The question is at which strain along [1-100] under uniaxial stress the mean nearest-neighbour distance of CoIr2Si6 (P-3m1) comes to 2.3769 Å to within 0.0006 Å. It is answered by calculations with PBE in GPAW 26.7.0. Calculations can be carried out at the following settings only: -2, -1, 0, +1 and +2 %.

At 0 % the first result is 2.3881 Å.

At this stage the result is too high, and stretching a crystal usually moves its atoms apart. Setting -2 % is therefore run next. It gives 2.3770 Å. This meets the target of 2.3769 Å within the tolerance, and the search stops here.